The task is to find the biaxial strain in the (010) plane that gives Si3Ge2SnC2 (Cm) a density of 4.96 g/cm³ within 0.01 g/cm³. Each run is a PET-OMAD-S calculation in UPET. The set of possible settings is fixed: -1, -0.5, 0, +0.5 and +1 %.

The first run is at 0 % and gives 4.89 g/cm³.

So far the value is too low. The next setting follows from the fact that stretching a crystal usually lowers its density, which points to -1 %. Its result is 4.96 g/cm³. That meets the target within the tolerance, and the search ends there.